Finding the pressure that gives NbWMo2S8 (P-6m2) a target volume per atom

For NbWMo2S8 (P-6m2), the pressure is varied until the volume per atom reaches 16.805 Å³ within 0.020 Å³. All runs use LDA in the unnamed code. The set of permitted settings is limited to 0, 0.5, 1 and 1.5 GPa.

The initial run is made at 0 GPa and gives 17.281 Å³. The current value is too high. Since pressure lowers the volume per atom, the next run uses 1 GPa, which gives 16.951 Å³. The last two runs define a straight line that meets the target at about 1.44 GPa. The nearest possible setting, 1.5 GPa, yields 16.814 Å³. The result matches the target 16.805 Å³ within the tolerance, so no further runs are needed.